## Matching a set electron affinity within films that contain copper

Candidates: 9 films that contain copper. Target: an electron affinity of 4.587 eV, within 0.060 eV. Method LDA, code VASP, one candidate per run. Before these calculations, all structures were relaxed with PBEsol. Candidates and their band gap, from prior calculations:

| candidate | crystal structure | film | band gap (eV) |
|---|---|---|---|
| GaCu2BSe4(100) | I-4 | 10.8 Å | 0.251 |
| CuH(11-20) | wurtzite | 7.1 Å | 0.749 |
| Cu4SO(110) | P-43m | 6.4 Å | 0.632 |
| AlCuO2(11-20) | P6_3/mmc | 7.1 Å | 1.563 |
| CuScO2(11-20) | – | 10 Å, Sc at the surface | 2.286 |
| Sc2InCu3O6(11-20) | – | 10 Å, In at the surface | 0.993 |
| Cu2GeS3(010) | Cc | 11.1 Å | 0.448 |
| CuCl(110) | zinc blende | 11.2 Å | 1.540 |
| SrCu2S2(101) | I4/mmm | 10.7 Å | 0.627 |

Among films that contain copper, a larger band gap mostly goes with a smaller electron affinity, according to earlier results. The search uses this.

Starting with CuScO2(11-20) gives an electron affinity of 2.381 eV. To bring the value up, Cu4SO(110) is taken next, with a smaller band gap of 0.632 eV. It gives 4.923 eV. A straight line through the last two results puts the target at a band gap of about 0.851 eV. Of the remaining candidates, CuH(11-20) comes nearest, with 0.749 eV. It gives 4.048 eV. After three runs, no match was found. The results so far and the rule that guided the search place the wanted band gap between 0.632 eV and 0.749 eV, and no untried candidate falls in that range. The closest result was that of Cu4SO(110), at 4.923 eV.